At which biaxial strain in the (111) plane does the density of InP (zinc blende) come to 4.855 g/cm³, within 0.009 g/cm³? This question is answered here with Vashishta calculations in LAMMPS. Only the settings -1, 0, +1 and +2 % were available for the runs.

At +1 %, the first calculation gives 4.734 g/cm³.

It is known that stretching a crystal usually lowers its density. As the current value was too low, this pointed towards -1 %, and that run returned 4.851 g/cm³.

This value is sufficiently close to the target, and so no further runs were needed.